Problem: find the pressure for which the mean nearest-neighbour distance of Sc2ZrPbO6 (R32) equals 2.016 Å within a tolerance of 0.002 Å. Calculations use PET-OMAD-S in UPET. Consider only 0, 4, 8, 12 and 16 GPa, since runs at any other setting are not possible here.

The run at 12 GPa returns 2.023 Å. The current result is too high. It is known that pressure usually brings the atoms closer together. The search therefore moves to 16 GPa, which gives 2.017 Å. This meets the target: at 16 GPa the value is 2.017 Å. The search took two runs.